Here 11 crystals of space group P3m1 that contain phosphorus are screened for a minimum optical phonon frequency of 39.1 cm⁻¹, with a tolerance of 1.0 cm⁻¹, by calculating one candidate after the other with PBEsol in SIESTA.

From earlier calculations, the mean nearest-neighbour distance of each candidate is already known:

| candidate | mean nearest-neighbour distance (Å) |
|---|---|
| Al3BiSbP | 2.54 |
| Zn2PI | 2.41 |
| In3SbAsP | 2.64 |
| Al3As2P | 2.42 |
| In2SbP | 2.64 |
| GaInAsP | 2.49 |
| In3SbP2 | 2.60 |
| AlGaSbP | 2.46 |
| AlGa2SbP2 | 2.41 |
| GaIn2As2P | 2.53 |
| B2PN | 1.69 |

For crystals of space group P3m1 that contain phosphorus, earlier results show that the minimum optical phonon frequency is mostly lower where the mean nearest-neighbour distance is larger, so the search follows that trend.

First up is Al3BiSbP, with a result of 36.8 cm⁻¹. Being too low, this calls for a candidate with a mean nearest-neighbour distance that is smaller. GaIn2As2P, at 2.53 Å, gives 38.5 cm⁻¹. So GaIn2As2P is the answer, giving 38.5 cm⁻¹, and the search needed two runs.